The aim is to find, among 10 crystals of space group I4/mmm, one with a Fermi velocity of 12.7 ×10⁵ m/s, give or take 0.4 ×10⁵ m/s. Candidates are calculated one by one with PBEsol in GPAW.

Earlier calculations already give the volume per atom of each candidate:

```
candidate	volume per atom (Å³)
LiAu3	16.254
Cd	21.129
NbGa3	15.526
In3Cu	20.796
VW2	14.730
LiAg3	16.020
ZrTa2	19.152
LiCu3	11.601
TaMo2	16.011
V2Ga	13.597
```

Earlier results for crystals of space group I4/mmm show that those with a larger volume per atom mostly have a higher Fermi velocity, which helps guide the choice. We start with LiAu3. Its Fermi velocity comes out at 11.0 ×10⁵ m/s. Since the value falls short, we turn to ZrTa2, with a larger volume per atom of 19.152 Å³. The result is 3.7 ×10⁵ m/s. The result for ZrTa2 moved away from the target, against the rule of thumb, so volume per atom is not all that counts. The search goes on. Since the value falls short, we turn to Cd, with a larger volume per atom of 21.129 Å³. The result is 14.5 ×10⁵ m/s. The last two results, taken on a straight line, suggest a volume per atom of roughly 20.800 Å³. Nearest to that among the rest is In3Cu (20.796 Å³), giving 12.7 ×10⁵ m/s. That matches 12.7 ×10⁵ m/s closely enough, so this crystal is the one.